This section locates the strain along [0001] under uniaxial stress at which the calculated mean nearest-neighbour distance of Al2In4Sb3P3 (P3m1) equals 2.570 Å, within 0.001 Å. All runs use PBEsol in VASP. Calculations are available only at 0, +0.75, +1.5 and +2.25 %.

The first run, at 0 %, gives 2.565 Å.

+1.5 % is chosen next because the value is too low and stretching a crystal usually moves its atoms apart. This run gives 2.575 Å.

From a straight line through the last two runs, the target lies near +0.75 %. Running at the nearest setting, +0.75 %, yields 2.570 Å.

The result is close enough to the target of 2.570 Å, so no further runs are needed.